At which biaxial strain in the (001) plane does the mean nearest-neighbour distance of SrCaTi2O6 (Cmcm) reach 2.075 Å, within 0.001 Å? I answer this with rigid-ion Morse calculations in LAMMPS. Runs are available at -1, 0, +1 and +2 % and at no other settings.

Run one, at +2 %: 2.085 Å.

Result so far: too high. It is known that stretching a crystal usually moves its atoms apart, which points to 0 %. That run gives 2.075 Å. That is within the tolerance, so the search ends here.